The aim here is to find the biaxial strain in the (0001) plane at which Bi2O3 (P31c) attains a volume per atom of 15.62 Å³, to within 0.05 Å³. The answer comes from calculations with r2SCAN, run in VASP 6.6.1. Within this study, a crystal can be computed at -3.6, -2.4, -1.2 and 0 % only.

A first calculation at 0 % yields 16.00 Å³. It is well established that stretching a crystal usually gives it more volume. As the current result was too high, the setting -1.2 % was the sensible next choice, and it returned 15.65 Å³. The value is acceptably close to 15.62 Å³, and no further runs are required.